To find the strain along [100] under uniaxial stress at which BaCu2O2 (I4_1/amd) has a minimum direct gap of 1.25 eV (within 0.01 eV), I did a series of PBEsol runs with VASP. Bear in mind that the only settings available for runs are -1, 0, +1 and +2 %.

To begin with I did a run at 0 % and got 1.29 eV.

Since the result is above the target and one run says nothing about the direction, I ran a second calculation at +2 %, which came to 1.22 eV.

Drawing a straight line through the last two results gives about +1.1 % for the target. The closest setting I could use was +1 %, and there the result was 1.26 eV.

That falls within the tolerance, so no further runs were needed.